The task is to find the biaxial strain in the (11-20) plane at which the minimum direct gap of LaAlO3 (R-3c) reaches 3.824 eV, within 0.070 eV. Calculations with PBEsol in SIESTA 5.4.2 answer it. Only 0, +1, +2 and +3 % can be used. Other settings are not available for runs.

First run: at 0 %, the value is 3.981 eV. Run one sat at the edge of the available settings. It came out too high. The remaining candidates all lie on one side. Next is +1 %. Its value is 3.625 eV. The target, 3.824 eV, sits between two neighbouring settings. These are 0 % and +1 %. Each result is outside the tolerance. 0 % gives the nearer value, 3.981 eV. Interpolating between them gives roughly +0.4 %.